# SiGeO4 (P6_3): setting the effective hole mass by pressure

For SiGeO4 (P6_3), the pressure is varied until the effective hole mass reaches 1.894 mₑ, within 0.010 mₑ. Each value comes from PBE in VASP. Runs are only possible at the settings 0, 3, 6, 9 and 12 GPa.

The first run, at 3 GPa, gives 2.086 mₑ. That is too high, and one run does not show which way to go, so a second run is made at 0 GPa. It gives 2.148 mₑ. A straight line through the two latest runs hits the target near 12.3 GPa, so the next run is at 12 GPa. It gives 1.892 mₑ. This is within the tolerance, so the search ends.